The task is to find, among 14 crystals that contain potassium, one with a band gap of 1.032 eV to within 0.200 eV. Candidates are calculated one by one with PBEsol in Quantum ESPRESSO 7.5. The calculations start from structures relaxed beforehand with PBE. The following table gives the known mean atomic mass of every candidate.

| candidate | structure | mean atomic mass (u) |
|---|---|---|
| KAlMo2O8 | P-3m1 | 32.2 |
| K2TaNbO6 | Fm-3m | 44.8 |
| KNa3Ta2Nb2O12 | P-4m2 | 42.4 |
| KClO3 | R3m | 24.5 |
| KAu2 | P6_3/mmc | 144.3 |
| K2ZrB2O6 | R-3m | 26.1 |
| K2ReI6 | Fm-3m | 114.0 |
| K2WBr3Cl3 | Fmm2 | 67.6 |
| KBiTe2 | R-3m | 125.8 |
| K2PH4N | Pm | 15.9 |
| K4P3Br3 | Cm | 48.9 |
| KPH2 | P2_1/m | 18.0 |
| K4Ag2SbAs | Amm2 | 71.1 |
| K2WBr5Cl | I4mm | 77.4 |

Within crystals that contain potassium, earlier work shows that a smaller band gap is mostly found together with a higher mean atomic mass, and candidates are chosen accordingly.

The first candidate is KClO3, with a band gap of 5.160 eV. With the result above the target, KAu2 follows, having a mean atomic mass of 144.3 u, which is higher. Its result is 0.000 eV. A straight line through the last two results puts the target at a mean atomic mass of about 120.3 u. Of the candidates left, KBiTe2 comes nearest (125.8 u), and it gives 1.000 eV. After three runs, KBiTe2 gives 1.000 eV, which is within tolerance.